The question is which of 13 crystals that contain selenium has an effective hole mass of 0.34 mₑ, within 0.02 mₑ. The effective hole mass is calculated with LAK in VASP, one candidate at a time. Geometries were taken from an r2SCAN relaxation done beforehand.

The table below lists the minimum direct gap of each candidate. These values come from earlier calculations.

| candidate | minimum direct gap (eV) |
|---|---|
| Au3AsSe3 (R3c) | 1.747 |
| Cd4Te2SeS (Pm) | 0.752 |
| CdHgSeS (P3m1) | 0.468 |
| Mg3Zn5Se8 (Pm) | 2.765 |
| Pb6SeS5 (P-6m2) | 1.879 |
| Zn2Cd4Se5S (P3m1) | 1.524 |
| ZnCd7Se8 (P3m1) | 1.451 |
| CsScSe2 (R-3m) | 2.504 |
| Cd5SeS4 (R3m) | 1.489 |
| CsLaSe2 (R-3m) | 2.895 |
| Mg3Zn3SeS5 (P3m1) | 2.809 |
| Pb6Te5Se (P-3m1) | 1.168 |
| MgZnSe2 (Cm) | 3.042 |

The choice of candidate relies on earlier results for crystals that contain selenium. In those results, the effective hole mass is mostly larger where the minimum direct gap is larger. Candidate one is CdHgSeS. Its calculated effective hole mass is 0.16 mₑ. The value is too low. The next crystal, Pb6Te5Se, has a larger minimum direct gap of 1.168 eV. The result is 0.14 mₑ. The result for Pb6Te5Se moved away from the target, against the rule of thumb. So the minimum direct gap is not all that counts. The search goes on. We are below the target, which points to a larger minimum direct gap. The next candidate is Pb6SeS5, with a minimum direct gap of 1.879 eV, and it gives 0.34 mₑ. This crystal meets the target. No further candidates were checked.